Locating the strain along [1-100] under uniaxial stress at which LiBC (P6_3/mmc) attains a given volume per atom

The task is to find the strain along [1-100] under uniaxial stress that brings the volume per atom of LiBC (P6_3/mmc) to 7.62 Å³ within 0.01 Å³. To this end, calculations were performed with PBE in VASP. Only the settings -0.5, 0, +0.5 and +1 % are open to calculation in the present work.

The initial run was made at 0 % and produced 7.66 Å³. The value obtained so far is too high. Since stretching a crystal usually gives it more volume, the next run was made at -0.5 %, which gives 7.62 Å³. The tolerance is met, and the search is accordingly closed.